Which of 10 crystals of three elements has a minimum direct gap of 0.6 eV, within 0.1 eV? Candidates are calculated one after another with PBEsol+D3, run in PySCF 2.15.1. Prior to these calculations, all structures had been relaxed with PBEsol.

The candidates, with their known mean atomic mass:

```
candidate                  mean atomic mass (u)
Cd3HgS4 (P3m1)                            83.26
ZnCd3Te4 (P-43m)                         114.13
KZnSb (P-6m2)                             75.41
Al4SbAs3 (Pmm2)                           56.81
Zn3SeS2 (P3m1)                            56.54
Zn2SeS (R3m)                              60.45
AlBiO3 (cubic perovskite)                 56.79
Al6AsP5 (P3m1)                            32.64
GaAlAs2 (P-4m2)                           61.64
In4AsP3 (Amm2)                            78.39
```

Among crystals of three elements, a higher mean atomic mass has mostly gone with a smaller minimum direct gap in earlier results. The choice is guided by this. A first calculation, for In4AsP3, gives 0.2 eV. Since the last value falls short of the target, a candidate with a lower mean atomic mass is chosen. GaAlAs2 (61.64 u) gives 1.0 eV. The last two results, joined by a straight line, point to a mean atomic mass of about 70.02 u. Nearest among those left is KZnSb (75.41 u), which gives 0.6 eV. This crystal meets the target. The search was completed in three runs.